The goal is the number of layers at which SnS2 (P6_3mc) has a band gap of 1.28 eV, to within 0.02 eV. Runs use LDA in FLEUR. All calculations start from structures relaxed with PBE+D3(BJ). Runs are only possible at the settings 1, 2, 3 and 5 layers.

The first run, at 1 layer, gives 1.40 eV. 2 layers is tried next and gives 1.27 eV. It was the only direction left, because the first run used an extreme setting and its value was too high. This matches the target of 1.28 eV within tolerance. The search stops after two runs.